For CsInO2 (P6_3/mmc), the question is which pressure gives a volume per atom of 17.253 Å³, to within 0.100 Å³. It is answered with MACE-MPA-0+D3(BJ) calculations in MACE 0.3.16. The choice of setting is confined to 0, 4, 8 and 16 GPa.

At 8 GPa, the first result is 16.038 Å³.
So far the value is too low. It is known that pressure lowers the volume per atom. Accordingly, 0 GPa is tried next and gives 17.228 Å³.
The result is close enough to the target, and no further runs are needed.